**Work function screening across films that contain germanium**

Sought: a crystal, out of 14 films that contain germanium, whose work function is within 0.1 eV of 2.5 eV. Method: PBEsol. Program: the unnamed code. One candidate per run.

The candidates and their mean nearest-neighbour distance, taken from earlier calculations:

| candidate | crystal structure | film | mean nearest-neighbour distance (Å) |
|---|---|---|---|
| Ti2SiGe(010) | C2/m | 7.3 Å | 2.6132 |
| NiPtGe(100) | Pmmn | 4.2 Å | 2.3585 |
| ThGe2(110) | I4_1/amd | 5.7 Å | 2.6518 |
| YGe3(001) | Cmcm | 5.8 Å | 2.6095 |
| Pt2SiGe(001) | P2_1 | 5.4 Å | 2.3695 |
| Mn2IrGe(110) | F-43m | 6.2 Å | 2.4919 |
| Si6GeC(11-20) | R3m | 9.2 Å | 2.1709 |
| V2CoRuGe2(100) | Pmn2_1 | 5.7 Å | 2.3641 |
| W3Si5Ge(100) | Fmm2 | 9.1 Å | 2.5227 |
| NiPdSiGe(010) | Pmc2_1 | 5.9 Å | 2.3378 |
| ThCuAuGe2(100) | – | 8 Å, Au at the surface | 2.5912 |
| Rh7Ge2Pb5(10-10) | – | 11 Å, Ge at the surface | 2.5892 |
| TaSiGe(001) | – | 8 Å, Ge at the surface | 2.6455 |
| Sr2LiGe3(010) | Pnnm | 17.6 Å | 2.7779 |

For films that contain germanium, earlier results indicate that the work function is mostly smaller when the mean nearest-neighbour distance is larger. This is used to select candidates.

First, Pt2SiGe(001) is calculated, giving 4.8 eV. This is too high, so a crystal with a larger mean nearest-neighbour distance is next: Sr2LiGe3(010), with a mean nearest-neighbour distance of 2.7779 Å. It gives 2.5 eV. With a deviation from 2.5 eV inside the tolerance, this crystal is the one sought.